This brief searches 9 crystals of space group I4/mmm that contain carbon for a Young's modulus of 510.8 GPa within 5.0 GPa. Candidates are calculated one by one with PBE in VASP 6.6.1.

Earlier calculations supply the formation energy for the candidates, tabulated here.

```
candidate  formation energy (eV/atom)
HfTi2C3                       -0.8784
HfTi2CN2                      -1.4368
Hf2TiC3                       -0.9235
Ta2NbC3                       -0.6435
Zr5CN4                        -1.6139
Hf3BC2                        -0.8026
Zr3CN2                        -1.5193
Hf2TaC3                       -0.9141
HfTa2C3                       -0.7811
```

Among crystals of space group I4/mmm that contain carbon, a higher formation energy has mostly gone with a higher Young's modulus in earlier results. The choice follows this.

A first calculation, for Hf2TiC3, gives 425.1 GPa. Too low, so the search moves to a higher formation energy and takes Ta2NbC3, with -0.6435 eV/atom. The result is 507.1 GPa. The result is close enough to the target, and the search among crystals stops here.